To find the strain along [100] under uniaxial stress at which Pb4Te2SeS (C2/m) has a uniaxial stress of -0.68 GPa (within 0.07 GPa), calculations were run with LDA using VASP. Within this data set, results can only be looked up at -1.5, -0.75, +0.75 and +1.5 %.

The search starts at +0.75 %, where the result is 0.36 GPa. At this point the value is too high. The search continues on the side given by the fact that more stretching needs more tensile stress, which leads to -1.5 % and a result of -0.69 GPa. This is within the tolerance, and the search ends after two runs. Interpolated between the runs, the point where the value is exactly -0.68 GPa lies at about -1.479 %.